For 15 crystals that contain hafnium, the aim was to find one with a formation energy of -1.4135 eV/atom, within 0.0700 eV/atom. The formation energy was obtained one candidate at a time, with PET-OMat-S in UPET. Listed below is the mean nearest-neighbour distance of each candidate, taken from earlier calculations.

```json
[
  {"candidate": "Zr2HfN3", "structure": "Cmmm", "mean nearest-neighbour distance (Å)": 2.272},
  {"candidate": "HfNbCN", "structure": "I4_1md", "mean nearest-neighbour distance (Å)": 2.235},
  {"candidate": "HfGe2Sn", "structure": "P-4m2", "mean nearest-neighbour distance (Å)": 2.672},
  {"candidate": "Hf3MoN4", "structure": "Cmmm", "mean nearest-neighbour distance (Å)": 2.227},
  {"candidate": "HfNi4P2", "structure": "P4_2/mnm", "mean nearest-neighbour distance (Å)": 2.311},
  {"candidate": "Hf5P3CN", "structure": "Cm", "mean nearest-neighbour distance (Å)": 2.333},
  {"candidate": "ZrHf2C2N", "structure": "P3m1", "mean nearest-neighbour distance (Å)": 2.296},
  {"candidate": "HfTi3", "structure": "P6_3/mmc", "mean nearest-neighbour distance (Å)": 2.928},
  {"candidate": "Hf2Sn2Te3Se4S", "structure": "P1", "mean nearest-neighbour distance (Å)": 2.567},
  {"candidate": "Hf3CN", "structure": "R-3", "mean nearest-neighbour distance (Å)": 2.253},
  {"candidate": "Zr2HfTiSi4Ge4", "structure": "C2", "mean nearest-neighbour distance (Å)": 2.666},
  {"candidate": "HfTa2CrN4", "structure": "P3m1", "mean nearest-neighbour distance (Å)": 1.989},
  {"candidate": "HfNbSi2", "structure": "Pmmm", "mean nearest-neighbour distance (Å)": 2.661},
  {"candidate": "ZrHf2Ti2N5", "structure": "Cm", "mean nearest-neighbour distance (Å)": 2.184},
  {"candidate": "HfNb4C3", "structure": "P6_3/mmc", "mean nearest-neighbour distance (Å)": 2.330}
]
```

Earlier results for crystals that contain hafnium show that those with a larger mean nearest-neighbour distance mostly have a higher formation energy, and this was used to guide the choice of candidates.

For HfTi3, the first candidate, the formation energy came out as 0.0217 eV/atom. Too high a result was obtained, and the next candidate, Hf5P3CN, was picked for its smaller mean nearest-neighbour distance of 2.333 Å. Its result is -1.1668 eV/atom. A straight line through the last two results puts the target at a mean nearest-neighbour distance of about 2.209 Å. Of the candidates left, Hf3MoN4 comes nearest (2.227 Å), and it gave -1.4398 eV/atom. This crystal is therefore the one that was looked for, and the search was ended there.